In this example we search for a value of the biaxial strain in the (100) plane. At that value, the in-plane stress of Ba3HfTi2O9 (Pmm2) should be −6.958 GPa, give or take 0.600 GPa. We use PBE in VASP for every run. Only the following settings can be chosen for a run: -2.4, -1.2, +1.2 and +2.4 %.

At +2.4 %, the first calculation yields 5.032 GPa. The current value is too high. Here the physics helps, since more stretching needs more tensile stress. The next setting is therefore +1.2 %. It gives 2.832 GPa. The last step went the right way. It did not go far enough. So we continue to −2.4 %, which gives −7.290 GPa. That is what we wanted. The target of −6.958 GPa is reached within the tolerance, and the search ends after three runs. For a finer answer, interpolate between the runs. This gives about −2.28 % for exactly −6.958 GPa.